# Selecting among crystals that contain cadmium by Young's modulus

To find a crystal with a Young's modulus of 51 GPa within 1 GPa among 9 crystals that contain cadmium, candidates are calculated one after another with rev-vdW-DF2 in CP2K. For each candidate, the formation energy is known from earlier calculations and appears in the following table.

```
candidate   structure  formation energy (eV/atom)
CdBi4Te7        P-3m1                      −0.282
Cd2TeS         P4/mmm                      −0.383
ScCd        CsCl type                      −0.307
Cd5Te4Se       I4/mmm                      −0.394
TaCdSe2         P-6m2                      −0.595
ZnCd3Se3S         R3m                      −0.650
ZnCd3Te4         P3m1                      −0.488
Cd2Bi2Se5       P-3m1                      −0.461
CsRbCd2Br6      Fm-3m                      −1.484
```

Within crystals that contain cadmium, those with a higher formation energy have mostly shown a higher Young's modulus in earlier results, and the selection follows this rule.

1. First, ScCd is calculated, giving a Young's modulus of 85 GPa.
2. This is too high, so a crystal with a lower formation energy is next: ZnCd3Se3S, with −0.650 eV/atom. It gives 44 GPa.
3. From a linear estimate, the target should correspond to a formation energy of about −0.591 eV/atom. Next is TaCdSe2, whose formation energy of −0.595 eV/atom is nearest to that, giving 50 GPa.

This crystal meets the target of 51 GPa, so the search ends after three runs.